Task: among 12 crystals that contain iron, find one with a net spin moment per atom of 0.365 μB ± 0.080 μB. Candidates are calculated one by one with vdW-DF-cx in SIESTA 5.4.2.

From earlier calculations, the mean nearest-neighbour distance is available for every candidate. These values are tabulated below.

```json
[
  {"candidate": "FeNi", "structure": "CsCl type", "mean nearest-neighbour distance (Å)": 2.4419},
  {"candidate": "Fe2NiPt", "structure": "Pmmm", "mean nearest-neighbour distance (Å)": 2.4957},
  {"candidate": "V2MnFe", "structure": "P4/mmm", "mean nearest-neighbour distance (Å)": 2.4609},
  {"candidate": "FeCuO2", "structure": "C2/m", "mean nearest-neighbour distance (Å)": 1.8750},
  {"candidate": "CrFe2O4", "structure": "Imma", "mean nearest-neighbour distance (Å)": 1.9307},
  {"candidate": "FeCoPdRh", "structure": "Pmmm", "mean nearest-neighbour distance (Å)": 2.6108},
  {"candidate": "FeNi3", "structure": "Cu3Au type", "mean nearest-neighbour distance (Å)": 2.4745},
  {"candidate": "Fe3Pt", "structure": "Cu3Au type", "mean nearest-neighbour distance (Å)": 2.6008},
  {"candidate": "Fe6NiPt", "structure": "P4/mmm", "mean nearest-neighbour distance (Å)": 2.4820},
  {"candidate": "VFe", "structure": "CsCl type", "mean nearest-neighbour distance (Å)": 2.4658},
  {"candidate": "Fe3Pd", "structure": "Cu3Au type", "mean nearest-neighbour distance (Å)": 2.5982},
  {"candidate": "CrFeO3", "structure": "R3c", "mean nearest-neighbour distance (Å)": 1.9226}
]
```

Previous results show that, for crystals that contain iron, the mean nearest-neighbour distances and net spin moments per atom mostly rise together: a larger mean nearest-neighbour distance goes with a larger net spin moment per atom. The choice was made accordingly. CrFeO3 is calculated first: 0.000 μB. Below target, hence a candidate with a larger mean nearest-neighbour distance: CrFe2O4 (mean nearest-neighbour distance 1.9307 Å) gives 0.337 μB. This result meets the target of 0.365 μB, so the crystal sought has been found, after two runs.